**Volume per atom of Mo4Te5Se3 (Pm) as a function of pressure**

Sought here is the pressure at which Mo4Te5Se3 (Pm) attains a volume per atom of 22.8 Å³, within 0.1 Å³, as calculated with rev-vdW-DF2 in VASP. Runs are restricted to 0, 2, 4 and 8 GPa, and no intermediate settings can be computed.

Starting at 0 GPa, the calculation yields 23.8 Å³. So far the value is too high. Since pressure lowers the volume per atom, the next setting lies on the side that corrects this, and 4 GPa gives 22.1 Å³. Drawing a straight line through the last two results puts the target near 2.4 GPa, so the next run is at 2 GPa. It gives 22.8 Å³. With this, the search is complete after three runs.